Here the question is which crystal among 9 crystals of space group C2 reaches a mean nearest-neighbour distance of 2.5374 Å, within 0.0300 Å. We calculate the mean nearest-neighbour distance candidate by candidate with WC in SIESTA. To guide the choice, the table below lists the mean atomic mass of each candidate, which is already known.

| candidate | mean atomic mass (u) |
|---|---|
| Ti4Si7Ge | 38 |
| Zr2HfTiSO7 | 46 |
| In2Cu2Se3S | 78 |
| MgSc4HfIn2O12 | 40 |
| Si2SnO6 | 30 |
| Li2TaNbO6 | 38 |
| TaNb3P4 | 73 |
| TaNb3Ge2Se2 | 95 |
| SiO2 | 20 |

For crystals of space group C2, earlier results suggest that a higher mean atomic mass mostly goes with a larger mean nearest-neighbour distance. This trend helps us decide which candidate to try next.

The first candidate is SiO2, and the calculation gives 1.6323 Å. Too low. A crystal with a higher mean atomic mass should bring us closer, so we try TaNb3P4 with 73 u, which gives 2.5217 Å. With this result the search is over, because this crystal is the one being sought.